## Selection of a crystal with a target band gap from crystals that contain nitrogen

A band gap of 3.24 eV, within 0.10 eV, was sought among 12 crystals that contain nitrogen by calculating one candidate at a time with PBEsol+D3 in SIESTA. For each candidate, the formation energy is known from previous calculations and is shown in the table below.

```
candidate	structure	formation energy (eV/atom)
Ge3Sn3N8	Pm	-0.0304
CuAsN2	I-42d	0.2809
Ga2PN	Cm	-0.3652
AlGa3In2N6	P31m	-0.7188
Si3N4	I-43d	-1.3635
Ga6PN5	Cm	-0.6165
Si3Ge3N8	Pm	-0.8312
SnH5CI2BrN2	Pm	-0.6901
InN	wurtzite	-0.1971
Al3BN4	P-43m	-1.4716
MgGa2GeN4	Pmm2	-0.7716
Al6PN5	Cm	-1.3717
```

Among crystals that contain nitrogen, a higher formation energy has been found in earlier results to go mostly with a smaller band gap, and the choice of candidates was guided accordingly. The calculation for Ge3Sn3N8, taken first, gave 0.48 eV. This result is too low, so a candidate with a lower formation energy was taken next: Si3Ge3N8, with a formation energy of -0.8312 eV/atom. It gave 3.24 eV. This crystal is thus the one that was looked for, and no further candidates were calculated.